**Al2BN3 (single layer): choice of biaxial strain in its plane for a target minimum optical phonon frequency**

For Al2BN3 (single layer), the biaxial strain in its plane is varied until the minimum optical phonon frequency comes within 5.0 cm⁻¹ of 182.6 cm⁻¹. All runs use PET-MAD-S 1.6 in UPET. The settings that can be computed are -2, -1, 0, +1 and +2 %.

At 0 %, the first result is 160.5 cm⁻¹. The value lies below the target. A second point is needed. At -1 %, the result is 136.2 cm⁻¹. A straight line through the last two runs reaches the target at about +0.9 %. The nearest available setting is +1 %. It gives 179.3 cm⁻¹. That is within the allowed distance from 182.6 cm⁻¹. The search is complete.